The aim is to find which of 13 crystals that contain yttrium has a melting point of 1104.7 K, to within 40.0 K. The melting point is calculated for one candidate at a time with PBEsol in VASP. Melting was simulated with a machine-learned potential, and the result corrected to PBEsol. The formation energy of each candidate is known from earlier calculations and is listed below.

| candidate | structure | formation energy (eV/atom) |
|---|---|---|
| YGa2 | P6/mmm | -0.72 |
| YBi | rock salt | -0.96 |
| YAl2 | cubic Laves | -0.55 |
| YSb | rock salt | -1.20 |
| YCu | CsCl type | -0.22 |
| YMg | CsCl type | -0.10 |
| YHg | CsCl type | -0.62 |
| YS | rock salt | -2.14 |
| YZn5 | P6/mmm | -0.31 |
| YNi | Pnma | -0.43 |
| YPt | Pnma | -1.23 |
| YAu | CsCl type | -0.87 |
| YSi2 | P6/mmm | -0.62 |

The choice is guided by earlier results for crystals that contain yttrium, in which a higher formation energy usually accompanies a lower melting point. Starting with YSi2 gives a melting point of 1414.8 K. Since the result is above the target, YCu is chosen next for its higher formation energy of -0.22 eV/atom. Its result is 1231.9 K. With the value above the target, a candidate with a higher formation energy is needed, and YMg (-0.10 eV/atom) gives 1087.9 K. This is the crystal that was sought, and the search ends here.